We had 8 crystals of space group I4/mcm and wanted one with a volume per atom of 11.6 Å³, give or take 0.3 Å³. Each candidate took its own LDA calculation in SIESTA, one after the other.

The mean atomic mass of every candidate was already known and was listed as follows.

\begin{tabular}{lr}
\hline
candidate & mean atomic mass (u) \\
\hline
Ta2Ni & 140.20 \\
ScInO3 & 41.55 \\
Zr2Fe & 79.43 \\
ScAlO3 & 23.99 \\
ScGaO3 & 32.54 \\
MgHfO3 & 50.16 \\
W5Si3 & 125.43 \\
GaTe & 98.66 \\
\hline
\end{tabular}

Earlier work on crystals of space group I4/mcm had shown that a higher mean atomic mass mostly meant a larger volume per atom, so we chose accordingly.

We picked GaTe to start with, and it came out at 25.8 Å³.

With the result above the target, we chose ScAlO3, which had a lower mean atomic mass at 23.99 u, and got 9.1 Å³.

The linear estimate from the last two results gave a mean atomic mass of about 35.17 u for the target. Nearest among the rest was ScGaO3, at 32.54 u, with a result of 10.0 Å³.

Going by a straight line through the two latest results, we wanted a mean atomic mass near 47.74 u. That pointed to MgHfO3, with 50.16 u, which gave 11.8 Å³.

So this was the crystal we had been looking for.